Target density of states near the Fermi level among crystals that contain ruthenium

The aim is to find a crystal among 12 crystals that contain ruthenium whose density of states near the Fermi level is 0.75 states/eV per atom, accurate to 0.02 states/eV per atom. Candidates are run one at a time with PBE in Quantum ESPRESSO 7.5. We already have the mean atomic mass for all the candidates. It is given in the table below.

```
candidate,structure,mean atomic mass (u)
TaCoIrRu,Pmmm,133
BaSrRu2O6,Amm2,52
RuMoS5,I4mm,51
Pt2Ru3,I4/mmm,139
RuWN2,P6_3/mmc,78
NiCuIrRu,Pmm2,104
Ru6WMo,P-6m2,111
TiAlRu2,P4/mmm,69
IrRuSi2,Pmn2_1,87
Co2AgRu,P3m1,82
Al2CoPtRu2,P4mm,85
RuMo,P4/mmm,99
```

Among crystals that contain ruthenium, a higher mean atomic mass has mostly gone with a higher density of states near the Fermi level in earlier results. We use this to choose the next candidate.

The first candidate is BaSrRu2O6, and its density of states near the Fermi level comes out as 0.59 states/eV per atom. The value falls short of the target, which points to a higher mean atomic mass. The next candidate is TiAlRu2, with 69 u, giving 0.63 states/eV per atom. The linear estimate from the last two results is a mean atomic mass of about 120 u. The closest remaining candidate is Ru6WMo, at 111 u, which gives 1.05 states/eV per atom. The last two results, taken on a straight line, reach the target at a mean atomic mass of approximately 81 u. The candidate closest to this value is Co2AgRu (82 u), for which the result is 0.96 states/eV per atom. Since the value is too high, a crystal with a lower mean atomic mass comes next. That is RuWN2, at 78 u, and it yields 0.75 states/eV per atom. The result meets the target of 0.75 states/eV per atom, so this is the crystal we wanted.